In this part I wanted to find out which of 11 manganese-doped crystals that contain carbon has a substitution energy of 1.66 eV, within 0.10 eV. I calculated the substitution energy for one candidate at a time with SevenNet-0 in SevenNet 0.13.0.

For each candidate, the distance to the site's neighbours is known from earlier calculations, as shown in the following table.

| candidate | crystal structure | defect | mean distance to neighbours (Å) |
|---|---|---|---|
| Ti2NbAs2C | P3m1 | Mn-doped, cell of 24 atoms | 2.43 |
| HfTa2C3 | I4/mmm | Mn-doped, cell of 30 atoms | 2.23 |
| HfMoC | P3m1 | Mn-doped, cell of 27 atoms | 2.08 |
| Hf2Ti2C3N | R-3m | Mn-doped, cell of 32 atoms | 2.19 |
| TiNbCN | R3m | Mn-doped, cell of 28 atoms | 2.21 |
| ZrCr3Al2C2 | P3m1 | Mn-doped, cell of 32 atoms | 1.88 |
| TiTa2MoC2 | P3m1 | Mn-doped, cell of 24 atoms | 2.06 |
| Nb4VC2N3 | P-6m2 | Mn-doped, cell of 40 atoms | 2.12 |
| LuNi2B2C | I4/mmm | Mn-doped, cell of 30 atoms | 2.07 |
| TiVC2 | P4/mmm | Mn-doped, cell of 32 atoms | 2.07 |
| ZrNbC2 | R-3m | Mn-doped, cell of 28 atoms | 2.27 |

My choice was guided by a trend in earlier results for manganese-doped crystals that contain carbon: those with a larger distance to the site's neighbours mostly also have a higher substitution energy. My first calculation was for Mn-doped HfTa2C3, with a result of 3.12 eV. To bring the result down, I went to Mn-doped TiTa2MoC2, which has a smaller distance to the site's neighbours (2.06 Å). Its result was 1.72 eV. So the answer is Mn-doped TiTa2MoC2, with 1.72 eV. This took two runs.